The aim was to find the share of Cd replaced by Mg that brings the band gap of In2Cd3SiO8 (Cm) to 1.4 eV, within 0.1 eV. I calculated it with PBE in VASP 6.6.1. I can only run the calculation at the following settings: 0, 33.3, 66.7 and 100 %.

My first run was at 33.3 %, and the result is 1.0 eV. The value is too low. With a single run the direction is not yet clear, so I tried 0 % next, which gives 0.4 eV. The linear estimate from the last two runs is about 55 %. I used 66.7 %, the nearest setting available, and it gives 1.4 eV. The result meets the target of 1.4 eV within the tolerance, so the search ends after three runs.